Of 12 crystals that contain chlorine, one is sought whose effective hole mass comes to 0.229 mₑ, within 0.040 mₑ. Each candidate is calculated in turn with LDA in CP2K.

Earlier calculations give the band gap of each candidate:

```
candidate    structure  band gap (eV)
CsRbScTlCl6      F-43m          3.005
InCl              Cmcm          0.544
ZrPCl             P3m1          1.601
Na5BrCl4          R-3m          4.106
In3Br2Cl         P-6m2          0.667
NaCl         rock salt          4.989
NaAgCl2          P-3m1          1.301
Sb2PI2Cl        Pmc2_1          0.362
Bi2PICl2        Pmn2_1          0.801
Ga2NCl          Pmn2_1          1.728
CsRbAgSbCl6      F-43m          0.865
Rb2Sn2BrCl5       Cmmm          0.401
```

For crystals that contain chlorine, earlier results link a larger band gap to a larger effective hole mass in most cases. The choice of the next candidate follows this trend.

The first candidate is Na5BrCl4, with an effective hole mass of 1.091 mₑ.

To lower the result, a crystal with a smaller band gap is taken: CsRbAgSbCl6 (0.865 eV). Its result is 0.306 mₑ.

The last two results, joined by a straight line, call for a band gap near 0.547 eV. Among those left, InCl (0.544 eV) is closest. It gives 0.256 mₑ.

This crystal meets the target of 0.229 mₑ within the tolerance and is the one that was looked for.